## Tuning the uniaxial stress of ZrTiN2O (Cm) by strain along [100] under uniaxial stress

For ZrTiN2O (Cm), we look for the strain along [100] under uniaxial stress that brings the uniaxial stress to 2.7 GPa, allowing a tolerance of 0.3 GPa. Each run is a calculation with PBEsol in VASP. The calculations are limited to a fixed set of settings, namely -1.6, -0.8, +0.8 and +1.6 %, and no values in between are available.

We begin at -1.6 % and obtain -2.6 GPa. The value so far is too low. Since more stretching needs more tensile stress, the next setting should lie on the side this indicates, and so we take +0.8 %, which gives 1.3 GPa. A straight line through the last two runs reaches the target at about +1.66 %. The nearest available setting is +1.6 %, and it gives 2.7 GPa. With this the target of 2.7 GPa is reached within the tolerance, and the search ends after three runs.

It helps to have the runs side by side, so here they are in the order in which they were performed.

| strain (%) | uniaxial stress (GPa) |
|---|---|
| -1.6 | -2.6 |
| 0.8 | 1.3 |
| 1.6 | 2.7 |